Strain along [100] under uniaxial stress needed for a given band gap in SiSn3O8 (P2)

Goal: find the strain along [100] under uniaxial stress at which the band gap of SiSn3O8 (P2) reaches 1.609 eV, within 0.005 eV. Calculations with PBEsol in GPAW 26.7.0. We can compute at 0, +1, +2 and +3 %, and at no setting in between.

Run 1: 0 %, result 1.635 eV. Too high on the first run, which already used an extreme setting. The search can only continue on the opposite side. +2 % gives 1.574 eV. The last two runs put the target at about +0.9 % on a straight line. The closest setting, +1 %, gives 1.608 eV. 1.608 eV at +1 % is within tolerance. Search closed after three runs.